Which of 13 crystals that contain silicon has an effective electron mass of 0.31 mₑ, within 0.01 mₑ? The search answers this by calculating one candidate at a time with mBJ in VASP 6.6.1. The structures used here come from an earlier relaxation with PBEsol.

Earlier calculations give the band gap for every candidate. They are listed below.

| candidate | structure | band gap (eV) |
|---|---|---|
| Mg2SiGeO6 | R3 | 6.646 |
| HfSi2SnO8 | Immm | 4.048 |
| ScInSi2O7 | C2/m | 5.794 |
| Si2SnCO8 | Imm2 | 3.869 |
| SiO2 | P4_32_12 | 8.704 |
| Mg3ZnSiGeO8 | P3m1 | 5.446 |
| Lu2HfSiO7 | Cm | 6.772 |
| CdSiH2O4 | Pm | 4.263 |
| ZnSiAs2 | I-42d | 1.747 |
| Mg3ZnSi2O8 | P-3m1 | 6.342 |
| Ge2SiN4 | P2_1/m | 4.307 |
| SiGeSn2O8 | Pmmm | 2.894 |
| Si2As2O | Cmc2_1 | 1.650 |

Within crystals that contain silicon, the effective electron mass is mostly larger where the band gap is larger. This rule from earlier results directs the search.

1. The search starts with SiO2. The result is 0.63 mₑ.
2. The value is above the target. The next candidate should have a smaller band gap. SiGeSn2O8 has 2.894 eV, and it gives 0.31 mₑ.

This value is close enough to the target. No further crystal is checked.